The task is to find, among 15 crystals that contain sulfur, one with a band gap of 3.175 eV ± 0.200 eV. The candidates are calculated one after another with PBEsol+D3(BJ) in SIESTA 5.4.2.

The following table gives the known mean atomic mass of every candidate.

| candidate | structure | mean atomic mass (u) |
|---|---|---|
| MgHg3Se2S2 | R3m | 106.02 |
| Cu3AsS4 | Pmn2_1 | 49.23 |
| MgZnIn4S8 | F-43m | 57.53 |
| Zn3HgSe2S2 | Pmm2 | 77.35 |
| CdHg2S3 | Cm | 101.63 |
| Bi2Te2S | R-3m | 141.04 |
| Mg3CdS4 | P-43m | 39.20 |
| Cd4Te2SeS | Cm | 101.98 |
| ZnH2SO5 | P-1 | 19.94 |
| Zn4TeSeS2 | P-42m | 66.53 |
| SrBiS2F | P4/nmm | 75.94 |
| MgCdS2O8 | Amm2 | 27.40 |
| MgIn2S4 | spinel | 54.60 |
| MgHgS2 | R3m | 72.25 |
| GaInS3 | R-3 | 56.14 |

For crystals that contain sulfur, earlier results suggest that a higher mean atomic mass usually comes with a smaller band gap, so the choice follows that trend.

The search begins with SrBiS2F, and the result is 0.777 eV. The value is too low. Moving to a lower mean atomic mass, we calculate ZnH2SO5, whose mean atomic mass is 19.94 u, and obtain 4.664 eV. A straight line through the last two results puts the target at a mean atomic mass of about 41.39 u. Of the remaining candidates, Mg3CdS4 comes nearest (39.20 u) and gives 2.760 eV. From a linear estimate, the target corresponds to a mean atomic mass of roughly 35.00 u. We therefore calculate MgCdS2O8, whose mean atomic mass of 27.40 u is nearest to this, and obtain 3.881 eV. In all, four runs were made, with 3.175 eV as the aim. The results and the guiding rule narrow the mean atomic mass of the wanted crystal to the range from 27.40 u to 39.20 u. No candidate still untried lies in this range, so the search closes without a match. The best result was Mg3CdS4's, at 2.760 eV.